The aim was to find, among 10 crystals of three elements, one whose band gap is 5.73 eV to within 0.10 eV, calculating candidates one after another with PBEsol+D3(BJ) in SIESTA. Before the calculations, the structures were relaxed with a different method, r2SCAN.

The candidates and their known mean atomic mass are as follows.

| candidate | structure | mean atomic mass (u) |
|---|---|---|
| AlIn2Sb3 | I-4m2 | 103.7 |
| CsBiF6 | R-3 | 57.0 |
| La4As3N | Pm-3m | 99.3 |
| AlPO4 | P3_121 | 20.3 |
| Al3Ga5C6 | Pm | 35.8 |
| Na3SbS4 | I-43m | 39.9 |
| In3AsN2 | Cmc2_1 | 74.6 |
| Si7GeC8 | R3m | 22.8 |
| In3As2N | Cmc2_1 | 84.7 |
| MgBi2O6 | Cmmm | 59.8 |

Among crystals of three elements, a higher mean atomic mass has mostly gone with a smaller band gap in earlier results, and this guides which candidate to try.

The first candidate is MgBi2O6, whose band gap comes out as 0.00 eV. Too low, so a lower mean atomic mass was needed next. AlPO4, with a mean atomic mass of 20.3 u, yields 5.78 eV. This is within the tolerance, so the crystal sought has been found after two runs.